Target density of states near the Fermi level of SrFe2As2 (I4/mmm) and the corresponding pressure

A density of states near the Fermi level of 0.565 states/eV per atom, within 0.005 states/eV per atom, was sought for SrFe2As2 (I4/mmm) by varying the pressure. All runs were performed with r2SCAN in VASP 6.6.1. Runs are restricted to the settings 0, 2.5, 5 and 10 GPa.

The calculation at 0 GPa, the first of the series, gave 0.577 states/eV per atom. With the first run placed at the end of the range and its value found to be too high, the settings on one side were excluded. The calculation at 5 GPa followed and gave 0.520 states/eV per atom.

Since the target falls between the values obtained at 0 GPa and 5 GPa, the next run was placed at 2.5 GPa, giving 0.550 states/eV per atom. Between 0 GPa and 2.5 GPa, two neighbouring settings, the target of 0.565 states/eV per atom is passed, but neither result lies within the tolerance. The nearer one belongs to 0 GPa and amounts to 0.577 states/eV per atom. On a straight line between the two, the target would be reached at about 1.1 GPa.